Among 10 crystals of space group P3m1, I searched for one with a Debye temperature of 158.19 K, within 5.00 K. The calculations used Stillinger-Weber in LAMMPS, one candidate per run.

Each candidate's volume per atom is known from earlier calculations, as follows:

<table>
<tr><th>candidate</th><th>volume per atom (Å³)</th></tr>
<tr><td>Zn2CdHgSe2S2</td><td>23.92</td></tr>
<tr><td>Zn3CdTe2Se2</td><td>26.67</td></tr>
<tr><td>Zn2HgTe3</td><td>30.04</td></tr>
<tr><td>Hg3TeSeS</td><td>28.72</td></tr>
<tr><td>Cd5HgSe4S2</td><td>26.78</td></tr>
<tr><td>Cd4TeSe3</td><td>29.16</td></tr>
<tr><td>ZnCd2S3</td><td>22.99</td></tr>
<tr><td>Zn2Cd2Te3Se</td><td>29.46</td></tr>
<tr><td>HgCdTe2</td><td>33.84</td></tr>
<tr><td>Zn3Hg3Se5S</td><td>24.80</td></tr>
</table>

Earlier results for crystals of space group P3m1 show that those with a larger volume per atom mostly have a lower Debye temperature. I used that to choose among the candidates.

I started with ZnCd2S3, which gives 342.13 K. Too high, so I picked HgCdTe2, whose volume per atom is larger at 33.84 Å³. Its result is 161.46 K. This is the one. The search among the crystals stops here.